Among 12 crystals of space group P4/nmm, we look for one whose Debye temperature comes to 335.2 K, allowing 10.0 K. The Debye temperature is obtained with LDA in GPAW, candidate by candidate.

The following table gives the mean atomic mass, known already, for all candidates.

```
candidate	mean atomic mass (u)
CsLiSe	72.94
CaClF	31.51
NaCuSe	55.17
BaClF	63.93
NaCuS	39.53
CaAgTeF	73.64
SrClF	47.36
NaLiSe	36.30
LiZrSiP	39.31
PbClF	87.22
CaZnSbF	61.55
TiSiSe	51.64
```

Within crystals of space group P4/nmm, earlier results show the Debye temperature mostly falling as the mean atomic mass rises, so that a higher mean atomic mass points to a lower Debye temperature. This guides the selection.

For BaClF, the first candidate, the calculation gives 255.5 K.

Being too low, the value points to a lower mean atomic mass. Accordingly, NaCuSe (55.17 u) is calculated next, giving 276.4 K.

This is too low, so a crystal with a lower mean atomic mass comes next: SrClF, with 47.36 u. It gives 336.7 K.

The crystal sought is therefore this one, found within the tolerance of the target after three runs.